## Finding the pressure that gives Cu5Br4F (I4/mmm) a chosen lattice parameter a

At which pressure does the lattice parameter a of Cu5Br4F (I4/mmm) reach 8.3036 Å, within 0.0300 Å? PET-OMat-S calculations in UPET answer this. The set of possible settings consists of 0, 3, 6 and 9 GPa and nothing in between.

At 0 GPa, the first calculation yields 8.7454 Å. We know that pressure usually shortens the lattice parameters. With the current value too high, this points to 3 GPa, which yields 8.4510 Å. The value approaches the target without reaching it, so we run at 9 GPa. The result is 8.1982 Å. The linear estimate from the last two runs points to about 6.5 GPa. We run at 6 GPa, the closest available setting, and obtain 8.3070 Å. The result meets the target 8.3036 Å within the tolerance, and we stop here after four runs.